Locating a target band gap within crystals that contain lead

Target: band gap of 0.37 eV, tolerance 0.08 eV. Candidates: 11 crystals that contain lead. Method: AM05. Program: Elk 10.4.9. Calculations are made one candidate at a time. Structures used in these calculations had been relaxed with PBEsol. For guidance, the previously known mean atomic mass of each candidate is listed.

| candidate | structure | mean atomic mass (u) |
|---|---|---|
| Pb3SeS2 | Immm | 127 |
| PbTiO3 | Amm2 | 61 |
| ZnPbTe2 | P-4m2 | 132 |
| PbTiO3 | cubic perovskite | 61 |
| SnPbSe2 | P4/mmm | 121 |
| MgPbS2 | Pmmn | 74 |
| LaPb3 | Cu3Au type | 190 |
| MgPbN2 | R-3m | 65 |
| Sr2TiPbO6 | Fm-3m | 53 |
| ScPbSe2I | I-4m2 | 107 |
| Si5Pb | P3m1 | 58 |

Selection rule, valid for crystals that contain lead: a higher mean atomic mass mostly indicates a smaller band gap, according to earlier results. Run 1, SnPbSe2: 0.00 eV. Since the value falls short of the target, the search moves to a lower mean atomic mass. MgPbS2, at 74 u, gives 1.10 eV. Joining the last two results by a straight line gives a mean atomic mass of about 105 u for the target. The closest candidate left is ScPbSe2I, at 107 u, which yields 0.92 eV. The search ends here without a candidate. According to the rule that guided it and the values computed so far, the wanted crystal would have a mean atomic mass from 107 u to 121 u, and none of the candidates not yet computed lies in that interval. Of the crystals computed, SnPbSe2 came closest, at 0.00 eV.